**Search among point defects in crystals that contain gallium for a given substitution energy**

Target: a substitution energy of 1.12 eV within 0.10 eV. Candidates: 11 point defects in crystals that contain gallium. Calculations: r2SCAN, the unnamed code, one at a time. Earlier calculations give the following values of distance to the site's neighbours for the candidates.

```
candidate,crystal structure,defect,mean distance to neighbours (Å)
GaAlP2,R3m,"As-doped, cell of 28 atoms",2.418
GaInSbN,R3m,"Si-doped, cell of 28 atoms",1.747
AlGa2In3N6,Cm,"Hg-doped, cell of 36 atoms",2.255
GaAgTe2,I-42d,"Hg-doped, cell of 32 atoms",2.811
ScGa2N3,P6_3mc,"As-doped, cell of 48 atoms",2.379
GaP,zinc blende,"Mo-doped, cell of 32 atoms",2.351
GaInSbAs,Pmm2,"Pb-doped, cell of 32 atoms",2.872
AlGa2SbAs2,P3m1,"Sn-doped, cell of 24 atoms",2.730
Th2GaH4,I4/mcm,"Si-doped, cell of 42 atoms",3.157
Th2Ga,I4/mcm,"Si-doped, cell of 24 atoms",3.122
GaCuSe2,P-4m2,"Si-doped, cell of 32 atoms",2.373
```

Among point defects in crystals that contain gallium, a larger distance to the site's neighbours has mostly gone with a lower substitution energy in earlier results. The choice of candidate follows this trend.

The first candidate is Si-doped Th2Ga. Its substitution energy: -0.37 eV. Below the target, so the choice moves to a smaller distance to the site's neighbours. Sn-doped AlGa2SbAs2 (2.730 Å) gives 1.55 eV. A straight line through the last two results puts the target at a distance to the site's neighbours of about 2.818 Å. Nearest among those left: Hg-doped GaAgTe2 (2.811 Å), which gives 1.15 eV. 1.15 eV for Hg-doped GaAgTe2 is within the tolerance. Search finished after three runs.